Finding the biaxial strain in its plane that gives GeBiSbTe4 (single layer) the wanted maximum zone-centre phonon frequency without LO shift

The goal is a maximum zone-centre phonon frequency without LO shift of 171.61 cm⁻¹ for GeBiSbTe4 (single layer), within 0.80 cm⁻¹. We vary the biaxial strain in its plane and calculate each setting with PET-OMAD-S in UPET 0.3.1. The workflow accepts only -2, -1, 0, +1 and +2 % as settings, so the answer has to come from this list.

We begin with 0 %, which gives 175.89 cm⁻¹. Since the value is too high and one point gives no direction, we add a run at +2 %, which yields 167.60 cm⁻¹. A straight line through the last two runs reaches the target at about +1.0 %. The nearest available setting is +1 %, which gives 171.99 cm⁻¹. That is within the tolerance, so no further runs are needed.